The search seeks, among 14 crystals of the NiAs type, one with a lattice parameter a of 4.154 Å to within 0.050 Å, calculating each candidate in turn with SCAN in VASP 6.6.1. Known values of mean atomic mass for the candidates are as follows.

| candidate | mean atomic mass (u) |
|---|---|
| SbS | 77 |
| MoN | 55 |
| NbAs | 84 |
| HfN | 96 |
| VS | 42 |
| NiS | 45 |
| PdSn | 113 |
| CdSe | 96 |
| NbS | 62 |
| PtSb | 158 |
| PdTe | 117 |
| NiSb | 90 |
| NiAs | 67 |
| AlN | 20 |

Among crystals of the NiAs type, a higher mean atomic mass has mostly gone with a larger lattice parameter a in earlier results. The choice of candidates follows this rule.

The first calculation, of MoN, yields 2.894 Å. Too low, so the search turns to a higher mean atomic mass, choosing PtSb (158 u), which gives 4.162 Å. It is thus the crystal sought, found after two runs.